We sought the strain along a shortest lattice vector under uniaxial stress at which the ionisation energy of B2PN (single layer) reaches 4.932 eV within 0.030 eV, using LAK calculations in VASP. All structures used here were relaxed beforehand with PBE. Calculations are available only at the following settings: -1.6, -0.8, 0, +0.8 and +1.6 %.

The search started at 0 % with a result of 5.075 eV. The result is too high. Because one run does not reveal the trend, a further calculation at +0.8 % was carried out, giving 5.227 eV.

Drawing a straight line through the two most recent runs gives an estimate of about −0.75 %. The nearest setting available is −0.8 %, which yields 4.915 eV. This agrees with the target of 4.932 eV within the tolerance, and the search ends after three runs.

For reference, all calculations are collected below in the sequence in which they were carried out.

| strain (%) | ionisation energy (eV) |
|---|---|
| 0 | 5.075 |
| 0.8 | 5.227 |
| −0.8 | 4.915 |